### Matching a required formation energy within crystals that contain copper

The formation energy of 14 crystals that contain copper is calculated one candidate at a time, with r2SCAN in GPAW, until one reaches −0.6731 eV/atom within 0.0400 eV/atom. For each candidate, the mean nearest-neighbour distance from earlier calculations is:

| candidate | structure | mean nearest-neighbour distance (Å) |
|---|---|---|
| AlCuSe2 | Pmn2_1 | 2.3576 |
| InCuSe2 | P-4m2 | 2.4757 |
| Nb2CuRu | P4/mmm | 2.7250 |
| Al2Cu | I4/mmm | 2.6176 |
| Al4NiCuRhRu | Pmm2 | 2.5355 |
| Al4NiCuRhRu | Pm | 2.5320 |
| Cu3Pb | Pmmn | 2.5800 |
| NbCu | R-3m | 2.7391 |
| Cu3Pb | I4/mmm | 2.7584 |
| ZnCu2PbTe4 | Aem2 | 2.6221 |
| Al2Cu | CdI2 type | 2.5614 |
| ScAl8Cu4 | I4/mmm | 2.6012 |
| Ni2Cu3 | C2/m | 2.4845 |
| CdCu4HgSn2Te8 | Amm2 | 2.6411 |

For crystals that contain copper, earlier results link a larger mean nearest-neighbour distance to a higher formation energy in most cases. The choice follows this rule. The first candidate is InCuSe2, with a formation energy of −0.5596 eV/atom. This is too high, so the next candidate has a smaller mean nearest-neighbour distance: AlCuSe2, with 2.3576 Å. It gives −0.6714 eV/atom. The result is within the tolerance. This crystal is the one sought, found after two runs.